Among 11 films that contain beryllium, a crystal with a surface energy of 2.7 J/m² ± 0.1 J/m² is sought. Candidates are calculated one after another using VASP at the PBE level. The table below lists the mean nearest-neighbour distance of the candidates, as determined in earlier calculations.

\begin{tabular}{lrrr}
\hline
candidate & crystal structure & film & mean nearest-neighbour distance (Å) \\
\hline
BeFeNi2(110) & P4/mmm & 3.6 Å & 2.249 \\
ZnBeTeS(11-20) & R3m & 5.9 Å & 2.243 \\
LiBeAs(100) & P4/nmm & 7.5 Å & 2.352 \\
Zn4BeSe5(100) & I-4m2 & 7.9 Å & 2.365 \\
Mg2BeCd2Te5(11-20) & R3m & 9.0 Å & 2.683 \\
LiBeP(100) & P4/nmm & 5.4 Å & 2.269 \\
TiBeB(11-20) & P-6m2 & 6.6 Å & 2.002 \\
Be2B(111) & antifluorite & 15.8 Å & 1.949 \\
MgBe2Pb2S5(100) & C2/m & 6.4 Å & 2.300 \\
MgBeO2(11-20) & P3m1 & 6.1 Å & 1.651 \\
ZnBe3O4(010) & Amm2 & 6.8 Å & 1.540 \\
\hline
\end{tabular}

Among films that contain beryllium, a larger mean nearest-neighbour distance has mostly been found together with a lower surface energy in earlier results, and the search is guided accordingly. Zn4BeSe5(100) was calculated first and yielded 0.3 J/m². To bring the value up, the next pick had a smaller mean nearest-neighbour distance. It was MgBeO2(11-20), whose mean nearest-neighbour distance was 1.651 Å, and the result was 0.6 J/m². Being below the target, the result points to a smaller mean nearest-neighbour distance. For ZnBe3O4(010) (mean nearest-neighbour distance 1.540 Å), the calculation gave 2.7 J/m². The result lies within the tolerance, and the crystal is taken as the one that was looked for.